Calculations with PET-OMAD-S in UPET 0.3.1 are used to find the biaxial strain in the (100) plane at which the strain normal to the plane of TiSi (Cmmm) comes to 3.39 %, within 0.30 %. The available runs cover -2.4, -1.2, +1.2 and +2.4 % and nothing in between.

The first run, at +1.2 %, gives -1.10 %. It is known that a crystal that is stretched in a plane usually gets thinner across it. With the current value too low, the search moves to -2.4 % and obtains 3.38 %. This result falls inside the tolerance, and the search stops here.